The task is to determine the pressure that brings the band gap of BeSe (zinc blende) to 2.16 eV within 0.01 eV. All runs use PBEsol in Quantum ESPRESSO. The set of permitted settings is 0, 4, 8 and 12 GPa. Runs outside this set are not possible.

Starting at 0 GPa, the calculation gives 2.46 eV. First run at an extreme setting: value too high. Remaining settings are all on one side. Next run: 4 GPa, result 2.35 eV.

By a linear estimate, the target lies at about 10.9 GPa. Running at the nearest available setting, 12 GPa, gives 2.16 eV. The result meets the target of 2.16 eV within tolerance. The search ends after three runs.